The search looks for the strain along [100] under uniaxial stress that brings the mean nearest-neighbour distance of Sn (I4_1/amd) to 3.0435 Å within 0.0007 Å, using r2SCAN calculations in VASP. Only the settings 0, +0.5, +1 and +1.5 % are available for runs.

A first run at 0 % yields 3.0411 Å. The value is too low, and stretching a crystal usually moves its atoms apart. The next setting is therefore +0.5 %, with a result of 3.0436 Å. That is close enough to 3.0435 Å, and no further runs are made.